### AuPdSn2 (P-3m1): setting the mean nearest-neighbour distance by varying the thickness of a film with (10-10) faces

For AuPdSn2 (P-3m1), the thickness of a film with (10-10) faces is sought at which the mean nearest-neighbour distance comes to 2.745 Å (within 0.002 Å). Calculations with SevenNet-l3i5 in SevenNet were used for this. Only a fixed set of settings can be used for the runs, namely 3.7, 7.3, 11 and 14.7 Å.

At 7.3 Å, a value of 2.738 Å is obtained. Too low a value is obtained. To find the direction, a further run was made at 14.7 Å, with a result of 2.755 Å. The target is bracketed by 7.3 Å and 14.7 Å. At 11 Å, which lies between them, 2.745 Å is obtained. That lies within the tolerance, and no further runs were needed.